To determine the strain along [100] under uniaxial stress that gives AlGaO3 (Cm) a volume per atom of 10.30 Å³ (within 0.01 Å³), I performed calculations with SevenNet-l3i5 in SevenNet 0.13.0. The available data are limited to the settings 0, +1.5, +3 and +4.5 %.

A first calculation at +1.5 % yields 10.36 Å³.

The search has so far produced a value that is too high. As stretching a crystal usually gives it more volume, the setting to try next is 0 %. Its result is 10.30 Å³.

This meets the target of 10.30 Å³ within the tolerance, which concludes the search.